We have 12 crystals that contain lithium. We want one with a band gap of 2.97 eV, give or take 0.10 eV. Each candidate is calculated in turn, using r2SCAN in the unnamed plane-wave code. We already know the mean nearest-neighbour distance of every candidate from earlier calculations. Here they are.

| candidate | structure | mean nearest-neighbour distance (Å) |
|---|---|---|
| K2Li2AsBr | R3m | 2.8913 |
| BaLiF3 | cubic perovskite | 2.1558 |
| Li2In2SeS3 | C2 | 2.4633 |
| LiInSe2 | Pna2_1 | 2.5641 |
| LiSbSe2 | P4/mmm | 2.7621 |
| NaLiIn4Ag2S8 | C2 | 2.4958 |
| LiOsGe2O6 | Fm-3m | 2.0358 |
| LiNbO2 | P6_3/mmc | 2.1181 |
| NaLiAl2Se4 | C222_1 | 2.4533 |
| Li2HfWO6 | P4/m | 2.0153 |
| LiAg7 | Fm-3m | 2.8868 |
| LiWAsO6 | Imma | 1.9018 |

We can use a trend seen in crystals that contain lithium. Those with a larger mean nearest-neighbour distance mostly have a smaller band gap.

First up: LiNbO2. We get a band gap of 1.84 eV.

With the result below the target, the search moved to LiWAsO6, whose mean nearest-neighbour distance is smaller at 1.9018 Å, and obtained 2.91 eV.

Target met. The result for LiWAsO6 is 2.91 eV. The search took two runs in all.